At which biaxial strain in the (001) plane does the in-plane stress of Zn2SnPb (Pm) reach -0.9 GPa, within 0.1 GPa? PBE calculations in GPAW are used to find out. Only -2, -1, +1 and +2 % can be used as settings for the runs.

The search begins at +1 %, with a result of 0.6 GPa.

Because more stretching needs more tensile stress, a value that is too high points to -1 % as the next setting. That run gives -0.8 GPa. With -0.8 GPa at -1 %, the target of -0.9 GPa is reached in two runs.